Locating the pressure at which GaAgTeO (R3m) reached the desired density

We sought the pressure at which GaAgTeO (R3m) had a density of 8.250 g/cm³, within 0.080 g/cm³, and answered the question with LDA in the unnamed plane-wave code. Calculations could be performed at 0, 2, 4 and 8 GPa, and at these settings alone.

Starting at 0 GPa, the calculation gave 7.485 g/cm³. Because pressure raises the density, and the value up to this point was too low, 2 GPa was taken as the next setting. It yielded 7.786 g/cm³. By a linear estimate through the last two points, the target lay at about 5.1 GPa. At 4 GPa, the nearest setting that could be used, the result was 8.018 g/cm³. The change had been in the right direction but too small. A run further on, at 8 GPa, gave 8.396 g/cm³. Although the target of 8.250 g/cm³ lay between the results of the adjacent settings 4 GPa and 8 GPa, neither result fell within the tolerance. 8 GPa came closest, giving 8.396 g/cm³. Interpolating linearly between the two results, the target would have been reached at about 6.5 GPa.